This record asks which of 16 crystals that contain aluminium has an effective electron mass of 0.905 mₑ, to within 0.060 mₑ. The effective electron mass is calculated for one candidate at a time with r2SCAN in VASP. Earlier calculations give the following values of band gap for the candidates:

```
candidate             band gap (eV)
AlCdCuHgSe4 (I-4)             0.437
ZnAl2SnN4 (Pm)                1.239
La2AlInO6 (R-3)               4.904
AlIn2SbAs2 (Imm2)             0.399
Al3GaInAs5 (Pm)               1.254
YScAlN3 (Amm2)                0.806
La3ScAl4O12 (Im-3m)           2.796
TiAl2O5 (Cmcm)                3.454
Ca2TaAlO6 (P4/mmm)            2.028
AlGa2Sb3 (Cm)                 0.598
LiAlC (half-Heusler)          1.172
AlIn5As5P (Pm)                0.491
LaTiAlPbO6 (F-43m)            2.930
SrAl2SnO6 (R32)               1.242
BaAl2B2O7 (R32)               5.258
Li2AlInSe4 (I-4)              2.740
```

Among crystals that contain aluminium, a larger band gap has mostly gone with a larger effective electron mass in earlier results. The search used this as a guide. The first candidate is AlGa2Sb3, with an effective electron mass of 0.048 mₑ. As the result falls short of the target, the next candidate has a larger band gap. Li2AlInSe4 (2.740 eV) yields 0.297 mₑ. With the result too low, the next choice is TiAl2O5, which has a larger band gap (3.454 eV). The calculation gives 2.575 mₑ. On a linear estimate the target corresponds to a band gap of about 2.931 eV. Among those left, LaTiAlPbO6 lies closest with 2.930 eV. Its result is 1.513 mₑ. Draw a straight line through the last two results. It reaches the target near a band gap of 2.630 eV. The closest remaining candidate is La3ScAl4O12 (2.796 eV), and it gives 0.955 mₑ. That matches 0.905 mₑ closely enough, so the search stops after five runs.